Which of the single layers that contain chlorine reaches a given ionisation energy

The question here is which of 10 single layers that contain chlorine reaches an ionisation energy of 8.7 eV, within 0.1 eV. Candidates are calculated one after the other with PBE0@PBE, using GPAW. The geometries were not relaxed with the method used for the values here, but with PBEsol.

The following table collects the band gap of the candidates, as found in earlier calculations.

```
candidate,band gap (eV)
NbSeSCl2,3.04
InCl3,6.19
MgCl2,8.25
PbCl2,4.73
HgCl2,4.62
LiClO4,8.83
CdCl2,6.17
YCl3,7.54
CaHCl,5.92
BiCl3,5.07
```

For single layers that contain chlorine, the band gap and the ionisation energy have mostly risen together in earlier results. Those with a larger band gap tend to have a higher ionisation energy, and this guides the choice.

First, CdCl2 is calculated. Its ionisation energy is 9.3 eV. To bring the result down, the search picks a crystal with a smaller band gap: PbCl2 (4.73 eV). It gives 8.3 eV. A linear estimate from the last two results places the target near a band gap of 5.31 eV. The closest remaining candidate is BiCl3, at 5.07 eV. It gives 8.7 eV. This is the crystal that was looked for, found after three runs.